## Searching crystals of two elements for a chosen density

This search goes through 12 crystals of two elements, calculating one density at a time with HF in VASP 6.6.1, until one comes within 0.20 g/cm³ of 3.87 g/cm³.

Here are the candidates with their mean atomic mass, which is known in advance.

```
candidate           mean atomic mass (u)
HfC (rock salt)                       95
SiTe (P6/mmm)                         78
LiCl (rock salt)                      21
HgTe (zinc blende)                   164
CaO (rock salt)                       28
GaP (zinc blende)                     50
InP (zinc blende)                     73
SnTe (CsCl type)                     123
AlN (wurtzite)                        20
GaP (P4/mmm)                          50
KBr (rock salt)                       60
SiO (CsCl type)                       22
```

In earlier results for crystals of two elements, the mean atomic mass and the density mostly rise together, so a higher mean atomic mass points to a higher density. This guides the choice. A first calculation for SnTe gives 6.37 g/cm³. That is too high. Moving to a lower mean atomic mass, we take SiTe, whose mean atomic mass is 78 u. Its result is 5.24 g/cm³. Drawing a straight line through the previous two points, the target should be near a mean atomic mass of 23 u. The nearest remaining candidate is SiO, at 22 u, which gives 3.14 g/cm³. That is too low. Moving to a higher mean atomic mass, we take CaO, whose mean atomic mass is 28 u. Its result is 3.24 g/cm³. Since the result is below the target, we look for a higher mean atomic mass. GaP (zinc blende), at 50 u, gives 3.93 g/cm³. With a result this close to 3.87 g/cm³, this crystal is the answer, found after five runs.